For 8 crystals that contain titanium, the question is which one has a maximum zone-centre phonon frequency without LO shift of 646 cm⁻¹, give or take 20 cm⁻¹. The maximum zone-centre phonon frequency without LO shift of each candidate is calculated in turn with PET-OMat-S in UPET. The table below lists the volume per atom of each candidate, taken from earlier calculations.

```
candidate           volume per atom (Å³)
Ti2V2Si3Ge (Pm)                     14.4
Ti2TaCoSi4 (Pmmm)                   14.2
Ti2CrN3 (C2/m)                       9.3
TiMo2N3 (P6_3/mmc)                  10.0
TiZn2Ni2Au (P4mm)                   13.8
Ti2SiC (Pmmn)                       13.3
TiAl2Pd3 (P-3m1)                    15.1
TiMoCS (P-6m2)                      12.6
```

Within crystals that contain titanium, earlier results point to a lower maximum zone-centre phonon frequency without LO shift for those with a larger volume per atom, in most cases. This serves as a guide in the search.

Starting with Ti2V2Si3Ge, the calculation gives 463 cm⁻¹. With the result too low, TiMoCS follows, having a smaller volume per atom of 12.6 Å³. It gives 642 cm⁻¹. The search ends here, since this crystal meets the target of 646 cm⁻¹.